Picking a crystal from crystals that contain scandium by its density

Which of 14 crystals that contain scandium has a density of 6.04 g/cm³, within 0.10 g/cm³? We calculate the density one candidate at a time with SevenNet-0 in SevenNet. The mean atomic mass of each candidate is already known and listed below:

```
candidate            mean atomic mass (u)
ScCo2 (cubic Laves)                  54.3
ScInO3 (R32)                         41.6
YSc2N3 (C2/m)                        36.8
ScFeBiSbO6 (R3)                      52.8
LiSc4Pb (P-6m2)                      65.7
ScAl2InO6 (P-3m1)                    31.0
Sc4AlN5 (Immm)                       27.7
ScAl2SbO6 (R3)                       31.7
ScAlO3 (R-3)                         24.0
KScNb2O6 (Amm2)                      36.6
LaLuSc2O6 (R32)                      50.0
YScSi2O7 (C2)                        27.5
ScAlInBiO6 (R3)                      49.2
YScSi2O7 (C2/c)                      27.5
```

The choice is guided by earlier results for crystals that contain scandium, where a higher mean atomic mass mostly went along with a higher density.

1. Candidate one: KScNb2O6. Result: 4.52 g/cm³.
2. Because the result is too low, ScCo2 is calculated next. Its mean atomic mass of 54.3 u is higher, and it yields 6.67 g/cm³.
3. The linear estimate from the last two results points to a mean atomic mass near 49.1 u. The nearest remaining crystal is ScAlInBiO6 (49.2 u), which gives 5.98 g/cm³.

The value is within the tolerance, so the search ends with this crystal after three runs.